For MgZnSeS (P3m1) I look for the share of Zn replaced by Cd at which the band gap comes to 3.06 eV, within 0.04 eV, using HSE06@PBE calculations in GPAW. I should add that the structures themselves were relaxed earlier with PBEsol, not with the method used for these values. My calculations are limited to the following settings: 0, 33.3, 66.7 and 100 %.

Starting at 66.7 %, I find 2.59 eV.

This falls short of the target. To see which way the value moves, I add a run at 33.3 % and get 2.83 eV.

From a straight line through the two latest points I estimate about 1 %. So I run at 0 %, the nearest setting available, and find 3.06 eV.

This is close enough to the target of 3.06 eV, and the search ends after three runs.

The next table gathers the runs described so far, listed in the order I ran them.

| share replaced (%) | band gap (eV) |
|---|---|
| 66.7 | 2.59 |
| 33.3 | 2.83 |
| 0 | 3.06 |